Tuning the density of V2C (CdI2 type) by share of V replaced by Mo

This study addressed the share of V replaced by Mo required for a density of 5.84 g/cm³ in V2C (CdI2 type), within 0.20 g/cm³. The density was calculated with OFR2 using VASP 6.6.1. Only the settings 0, 25, 50, 87.5 and 100 % were available for the calculations.

The first run, at 25 %, gave 6.78 g/cm³. With the value above the target and only one run available, the direction was unknown. A second run at 87.5 % gave 8.74 g/cm³. The previous step moved away from the target. A run on the opposite side, at 0 %, yielded 5.90 g/cm³. The result was accordingly accepted as matching the target of 5.84 g/cm³, and the search was stopped.